This search concerns HfTiPb2O6 (P4/mmm): which pressure brings its lattice parameter a to 4.0627 Å, within 0.0020 Å? Each run is a calculation with SevenNet-0 in SevenNet. Only the settings 0, 1.5, 3, 4.5 and 6 GPa are available for runs.

The first run, at 0 GPa, gives 4.0857 Å. The value obtained is too high. Physically, pressure usually shortens the lattice parameters. The search accordingly proceeds to 3 GPa, with a result of 4.0621 Å.

This agrees with the target of 4.0627 Å within the tolerance. The search stops. By interpolation between the runs, the exact value of 4.0627 Å corresponds to about 2.92 GPa.